## Choice of biaxial strain in the (001) plane for a target mean nearest-neighbour distance in TiPtSi (Pnma)

We look for the biaxial strain in the (001) plane at which TiPtSi (Pnma) has a mean nearest-neighbour distance of 2.438 Å, within 0.001 Å. The runs use PBEsol in the unnamed plane-wave code. The calculations are restricted to the settings -4.5, -3, -1.5 and 0 %.

A first calculation at 0 % returns 2.462 Å.

With the value too high, the next setting is chosen on the side indicated by physics: stretching a crystal usually moves its atoms apart. This gives -1.5 %, with the result 2.454 Å.

From the last two runs, a straight line puts the target near -4.5 %. Taking the closest setting, -4.5 %, gives 2.438 Å.

The tolerance is met, so no further run is needed.